### Finding the biaxial strain in the (111) plane that gives OsSi (P2_13) a target mean nearest-neighbour distance

This page tracks a search for the biaxial strain in the (111) plane that brings the mean nearest-neighbour distance of OsSi (P2_13) to 2.3895 Å within 0.0007 Å, with each run done in GPAW at the PBEsol level. Because runs can only be done at -2, -1, 0, +1 and +2 %, the question has to be settled at one of these settings.

At 0 %, the first calculation yields 2.3810 Å. Our current value is too low. Physics points the way here: stretching a crystal usually moves its atoms apart. Following that, we moved to +2 % and obtained 2.3894 Å. That is close enough to the target of 2.3895 Å, and no further runs are needed.